We want a crystal among 9 crystals that contain aluminium whose maximum zone-centre phonon frequency without LO shift is 613.9 cm⁻¹ to within 20.0 cm⁻¹. Each candidate is calculated separately with SevenNet-l3i5 in SevenNet 0.13.0. Earlier calculations give the bulk modulus of each candidate:

\begin{tabular}{lrr}
\hline
candidate & structure & bulk modulus (GPa) \\
\hline
Al8Ni5Cu2Ir & Cmmm & 156.5 \\
Ta3Al3N8 & Pm & 107.0 \\
AlIn4Sb5 & R3m & 38.4 \\
ScAlCu2O4 & P-3m1 & 147.7 \\
AlGa5PN5 & Cm & 137.2 \\
AlGa2As3 & Imm2 & 61.5 \\
Al3NiRu & I4mm & 143.2 \\
AlN & wurtzite & 197.8 \\
AlGaBi2 & P3m1 & 38.6 \\
\hline
\end{tabular}

Earlier calculations on crystals that contain aluminium show bulk moduli and maximum zone-centre phonon frequencies without LO shift rising mostly together: a higher bulk modulus tends to come with a higher maximum zone-centre phonon frequency without LO shift. The search relies on this.

For AlGaBi2, the first candidate, the calculated maximum zone-centre phonon frequency without LO shift is 202.2 cm⁻¹. The value is too low. Moving to a higher bulk modulus, we take AlGa5PN5, whose bulk modulus is 137.2 GPa, and obtain 603.7 cm⁻¹. This is the crystal the search was looking for. It took two runs.